# Which strain along [11-20] under uniaxial stress brings AlInSbAs (P3m1) to the wanted mean nearest-neighbour distance?

At which strain along [11-20] under uniaxial stress does the mean nearest-neighbour distance of AlInSbAs (P3m1) come to 2.5804 Å, within 0.0008 Å? We run LDA calculations in VASP to find out. At present the workflow accepts just the settings -3, -2, -1 and 0 %.

Our first run uses 0 % and returns 2.5914 Å. The last run leaves the value too high. It is known that stretching a crystal usually moves its atoms apart. Accordingly, the next run takes -2 %, giving 2.5803 Å. This falls within the tolerance, which completes the search in two runs.